The aim here is to find the thickness of a film with (11-20) faces at which the minimum direct gap of MgZn2CdS4 (P3m1) reaches 3.361 eV within 0.030 eV, using HSE06@PBE calculations in GPAW 26.7.0. The calculations start from structures that had already been relaxed with PBEsol. Runs are available at 3.9, 5.9, 7.8 and 9.8 Å and at no other settings, which means the setting in question can only be one of these.

The search begins at 3.9 Å, where the result is 3.986 eV. The first run sat at one end of the available settings, and its value came out too high. That left settings on one side only, so the search moved to 7.8 Å, which gave 3.522 eV.

The result moved toward the target without reaching it, so the search goes on to 9.8 Å, where the value is 3.365 eV. The result is within the tolerance of the target, which concludes the search.